Out of 8 crystals with the zinc-blende structure, we wanted the one whose maximum zone-centre phonon frequency without LO shift is 313.8 cm⁻¹, give or take 5.0 cm⁻¹. Each candidate was calculated in turn with revTPSS, using VASP 6.6.1.

The mean atomic mass of every candidate was known beforehand. Here it is:

```
candidate	mean atomic mass (u)
GaAs	72.3
SiGe	50.4
TiGe	60.2
AlSb	74.4
InAs	94.9
InSb	118.3
PtGe	133.9
GePb	139.9
```

The choice is guided by earlier results for crystals with the zinc-blende structure: in those, a higher mean atomic mass mostly came with a lower maximum zone-centre phonon frequency without LO shift.

For the first run I took GePb, and the result is 178.6 cm⁻¹. Too low, so the next choice is a crystal whose mean atomic mass is lower. That is AlSb, at 74.4 u, and it comes out at 311.1 cm⁻¹. This crystal is the answer, since its result is within the tolerance of the target.